**Locating the share of Ti replaced by Zr at which HfTiN2 (P2/m) attains a given lattice parameter c**

The task is to find the share of Ti replaced by Zr that brings the lattice parameter c of HfTiN2 (P2/m) to 7.889 Å within 0.010 Å. To this end, calculations were performed with PET-OMat-S in UPET. Only the settings 0, 33.3, 66.7 and 100 % are open to calculation in the present work.

The initial run was made at 33.3 % and produced 7.724 Å. This value is too low, and a single run does not show in which direction to proceed. A second run was therefore made at 66.7 %, giving 7.809 Å. On a straight-line estimate through the last two results, the target lies at about 98 %. The next run was therefore made at 100 %, the nearest possible setting, and gave 7.891 Å. The search is therefore complete, having required three runs in total.